For Nb2WCN2 (P3m1), I determine with PBE calculations in the unnamed code the thickness of a film with (11-20) faces at which the work function comes to 4.226 eV within 0.010 eV. Calculations were feasible at 4.4, 5.9, 7.4 and 8.8 Å and at no other setting.

At 4.4 Å, the first calculation yields 3.995 eV. My first result, obtained at one limit of the settings, was below the target. With only one direction left to explore, I ran 7.4 Å next and obtained 4.201 eV. The change was in the right direction yet too small. I move further, to 8.8 Å, and obtain 4.227 eV. This is close enough to 4.226 eV to meet the tolerance, and I stopped there.